## Searching crystals that contain selenium for a target band gap

Which of these 10 crystals that contain selenium has a band gap of 0.193 eV, within 0.040 eV? The band gap is calculated for one candidate at a time with LDA in GPAW 26.7.0. All structures had been relaxed with PBEsol before these calculations.

The mean atomic mass of each candidate is known in advance and listed here.

| candidate | structure | mean atomic mass (u) |
|---|---|---|
| BiSbSe3 | Cc | 113.53 |
| Zn3Te2Se | C222 | 88.39 |
| CrAgTeSe | R3m | 91.61 |
| Hg2TeSe | P2 | 151.94 |
| Tl3AsSe2S | Cm | 125.44 |
| Na2CdSe2 | Ibam | 63.27 |
| Zn2Hg4Te3Se2S | Pm | 125.49 |
| MnZn3Te3Se | Amm2 | 89.11 |
| RbInSe2 | R-3m | 89.56 |
| Sc2AlGaSe6 | R3 | 66.04 |

The choice is guided by earlier results for crystals that contain selenium. There, crystals with a higher mean atomic mass mostly had a smaller band gap.

The search opens with RbInSe2, whose band gap is 0.884 eV. That is above the target. A crystal with a higher mean atomic mass should help, so Zn2Hg4Te3Se2S (125.49 u) is next, giving 0.000 eV. By a linear estimate, the target needs a mean atomic mass of about 117.65 u. Among the remaining crystals, BiSbSe3 is closest at 113.53 u. Its result is 0.219 eV. This crystal meets the target, and we stop.